## The biaxial strain in the (0001) plane at which ZnCdSeS (R3m) reaches a given mean nearest-neighbour distance

For ZnCdSeS (R3m), the question is which biaxial strain in the (0001) plane brings the mean nearest-neighbour distance to 2.429 Å, within 0.001 Å. Runs with PBEsol+U in VASP settle it. For this question the available settings are -1, -0.5, 0, +0.5 and +1 %, and the answer must be drawn from among them.

Starting at 0 %, we find 2.421 Å. The value so far is too low. Since stretching a crystal usually moves its atoms apart, the next setting lies on the side that corrects this, and it is +0.5 %. It gives 2.426 Å.

A straight line through the last two points meets the target at about +0.80 %. The nearest available setting, +1 %, yields 2.430 Å. So +1 % is the setting we sought: it gives 2.430 Å, close enough to 2.429 Å.